## Determination of the biaxial strain in the (0001) plane that gave ZrTiN2 (R-3m) the wanted Fermi velocity

The task was to find the biaxial strain in the (0001) plane at which the Fermi velocity of ZrTiN2 (R-3m) reached 6.5 ×10⁵ m/s, within 0.1 ×10⁵ m/s. This was determined with LDA calculations in VASP 6.6.1. Only the settings -1, 0, +1 and +2 % were available for runs.

The first run, at 0 %, gave 6.9 ×10⁵ m/s. The result exceeded the target, and a single run did not show which way to go. A second run at +2 % gave 6.5 ×10⁵ m/s. The tolerance was met, and the search ended here.